Question: at which biaxial strain in the (11-20) plane does the density of MgCd2SeS2 (P3m1) reach 4.194 g/cm³, within 0.005 g/cm³? The answer is obtained from MACE-MPA-0 calculations in MACE. Calculations are available only at -2.4, -1.6, -0.8 and 0 %.

The search begins at 0 % with a result of 4.093 g/cm³. It is known that stretching a crystal usually lowers its density. As the value so far is too low, the search continued with -0.8 %. The result was 4.127 g/cm³. By a linear estimate from the two latest runs, the target lies at about -2.38 %. The run is made at -2.4 %, the nearest possible setting, and gives 4.193 g/cm³. The target is reached at -2.4 % (4.193 g/cm³) in three runs.

Below, each run described above appears in the order it was made.

| strain (%) | density (g/cm³) |
|---|---|
| 0 | 4.093 |
| -0.8 | 4.127 |
| -2.4 | 4.193 |